# Setting the volume per atom of HfTi2NbSi4 (Pmm2) by varying the pressure

The question is this. At which pressure does the volume per atom of HfTi2NbSi4 (Pmm2) reach 14.52 Å³, within 0.06 Å³? Calculations with PBE in VASP will answer it. Calculations are available only at the following settings: 0, 3, 6 and 12 GPa.

The first setting is 0 GPa. It gives 15.75 Å³. The current value is too high. We recall that pressure lowers the volume per atom. This points to 3 GPa as the next setting, and the calculation gives 15.39 Å³. The last two runs define a straight line. It meets the target at roughly 10.3 GPa. The closest setting available is 12 GPa, with a result of 14.52 Å³. The target of 14.52 Å³ is thus met. The search required three runs.